Adjusting thickness of a film with (110) faces to reach a set band gap for MgSiN2 (I-42d)

Calculations with PBEsol in VASP serve to determine the thickness of a film with (110) faces at which MgSiN2 (I-42d) reaches a band gap of 2.636 eV, within 0.030 eV. The accessible settings are limited to 4.9, 6.5, 8.1 and 9.8 Å, and no intermediate values can be run.

Starting at 8.1 Å, the result is 2.525 eV.

Too low so far. With only one run the direction is unknown, so 9.8 Å is tried next and gives 2.632 eV. The search is complete, since this value is within the tolerance.